Which of the crystals of space group Pbam has the wanted minimum direct gap

This search goes through 10 crystals of space group Pbam to find one whose minimum direct gap is 3.895 eV, within 0.100 eV. Candidates are run one at a time with HSE06@PBE in GPAW. The geometries used here come from an earlier relaxation with PBEsol.

To guide the choice, here is the mean atomic mass of every candidate, known before the search.

| candidate | mean atomic mass (u) |
|---|---|
| Al2Ga2Bi2S9 | 60 |
| Ta2O5 | 63 |
| Cs2HgTe2 | 144 |
| Al2Ga2Bi2O9 | 50 |
| Al2Ga2Bi2Se9 | 88 |
| RbTe | 107 |
| Zn2SiO4 | 32 |
| Cs2HgSe2 | 125 |
| Mg2SiO4 | 20 |
| Nb2Pd3Se8 | 87 |

Earlier results for crystals of space group Pbam show that those with a higher mean atomic mass mostly have a smaller minimum direct gap. This guides which candidate to try next. The first candidate is Zn2SiO4, and its minimum direct gap comes out as 4.240 eV. Since the value is too high, we pick Al2Ga2Bi2O9, whose mean atomic mass is higher at 50 u. The calculation gives 3.934 eV. This crystal therefore meets the target of 3.895 eV, and the search is complete after two runs.